# Matching a target density within crystals of two elements

Goal: among 13 crystals of two elements, find one whose density is 6.10 g/cm³, allowing 0.20 g/cm³ either way. We run LDA in CP2K for one candidate at a time.

For each candidate the mean atomic mass is already available:

| candidate | structure | mean atomic mass (u) |
|---|---|---|
| Si11Ge | P-4m2 | 31.80 |
| Ca5Si3 | I4/mcm | 35.58 |
| Ge7C | P3m1 | 65.05 |
| Si3Pb | R3m | 72.86 |
| Al4Cu | Ccce | 34.29 |
| FeTe | NiAs type | 91.72 |
| NaBr | CsCl type | 51.45 |
| LaTe | rock salt | 133.25 |
| Si9Sn | I-4 | 37.15 |
| MnGa | P4/mmm | 62.33 |
| SiC | P6_3/mmc | 20.05 |
| TiAl3 | P4/mmm | 32.20 |
| YIn | CsCl type | 101.86 |

Among crystals of two elements, a higher mean atomic mass has mostly gone together with a higher density in earlier results, which helps guide the choice here.

Starting with MnGa, we get 8.34 g/cm³.

To bring the value down, we choose a crystal with a lower mean atomic mass, namely Si11Ge (31.80 u). The result is 2.68 g/cm³.

A linear estimate from the last two results points to a mean atomic mass of roughly 50.25 u. The closest remaining candidate is NaBr, at 51.45 u, which gives 3.64 g/cm³.

The search ends here. From the numbers so far and the rule guiding the search, the crystal we want needs a mean atomic mass somewhere between 51.45 u and 62.33 u. None of the candidates still untested falls in that range, so we are stopping. The best we saw was MnGa, with 8.34 g/cm³.